Question: which of 8 films with (10-10) faces has an ionisation energy of 4.93 eV, within 0.04 eV? The ionisation energy is calculated with PBE in the unnamed plane-wave code, one candidate at a time.

Each candidate has a known band gap from earlier work. The values are these:

```json
[
  {"candidate": "GaAs(10-10)", "crystal structure": "wurtzite", "film": "10.5 Å", "band gap (eV)": 0.879},
  {"candidate": "Zn4CdO5(10-10)", "crystal structure": "–", "film": "14 Å, Cd at the surface", "band gap (eV)": 0.442},
  {"candidate": "AlGa5N6(10-10)", "crystal structure": "P31m", "film": "4.8 Å", "band gap (eV)": 1.298},
  {"candidate": "Ga6Sb3AsP2(10-10)", "crystal structure": "P31m", "film": "12.5 Å", "band gap (eV)": 0.581},
  {"candidate": "AlAs(10-10)", "crystal structure": "wurtzite", "film": "6.9 Å", "band gap (eV)": 1.624},
  {"candidate": "AgHF2(10-10)", "crystal structure": "R-3m", "film": "8.9 Å", "band gap (eV)": 0.947},
  {"candidate": "LiMgP(10-10)", "crystal structure": "P-62m", "film": "5.7 Å", "band gap (eV)": 0.396},
  {"candidate": "GaP(10-10)", "crystal structure": "wurtzite", "film": "16.8 Å", "band gap (eV)": 1.408}
]
```

For films with (10-10) faces, a larger band gap mostly goes with a higher ionisation energy. We use this to pick the next candidate.

1. The first candidate is LiMgP(10-10). Its ionisation energy comes out at 3.94 eV.
2. Too low. Next comes a crystal with a larger band gap, AgHF2(10-10) (0.947 eV). Result: 6.36 eV.
3. Linear estimate from the last two results: a band gap of about 0.621 eV. The nearest remaining candidate is Ga6Sb3AsP2(10-10) (0.581 eV). Result: 4.64 eV.
4. The last result is too low. So a crystal with a larger band gap is next: GaAs(10-10), with 0.879 eV. It gives 4.90 eV.

This is the crystal that was sought.